At which biaxial strain in the (100) plane does the density of MoSbP (Cmc2_1) come to 7.830 g/cm³, within 0.010 g/cm³? This is determined with r2SCAN in VASP. Computations were restricted to -2.4, -1.6, -0.8 and 0 %.

At 0 %, the first run yields 7.670 g/cm³. The result is too low. It is known that stretching a crystal usually lowers its density, which points to -0.8 %. The run at -0.8 % gives 7.749 g/cm³. From a straight line through the last two results, the target lies at about -1.62 %. We run at -1.6 %, the nearest setting available, and obtain 7.827 g/cm³. This is within tolerance of the target, and the search ends.